We want to find, among 11 crystals that contain strontium, one with a Debye temperature of 304.2 K (within 20.0 K). Each candidate is calculated in turn using AM05 in SIESTA. The table below lists the volume per atom of each candidate, as known from earlier calculations.

| candidate | volume per atom (Å³) |
|---|---|
| SrTiO3 (cubic perovskite) | 11.905 |
| SrPd2 (cubic Laves) | 19.481 |
| SrCd (CsCl type) | 31.475 |
| SrSnO3 (cubic perovskite) | 13.716 |
| Sr2TiSnO6 (Fm-3m) | 12.779 |
| SrLa (R-3m) | 42.077 |
| BaSr2Nb3O9 (P-3m1) | 13.213 |
| SrO (rock salt) | 17.068 |
| SrTl (CsCl type) | 33.287 |
| SrMg (CsCl type) | 35.249 |
| SrHg (CsCl type) | 29.002 |

For crystals that contain strontium, earlier results show that those with a larger volume per atom mostly have a lower Debye temperature. That helps decide which candidate to try next. Starting with SrO, the calculated Debye temperature is 449.6 K. Too high, so the next choice is SrHg, whose volume per atom is larger at 29.002 Å³. The result is 173.6 K. The value is below the target. A crystal with a smaller volume per atom is needed, so I took SrPd2 (volume per atom of 19.481 Å³), and it gives 264.0 K. After three runs, the search ends without a match. Going by the results so far and the rule that guided the search, the crystal we want should have a volume per atom between 17.068 Å³ and 19.481 Å³, but none of the candidates left untried falls in that range. The closest result was that of SrPd2, at 264.0 K.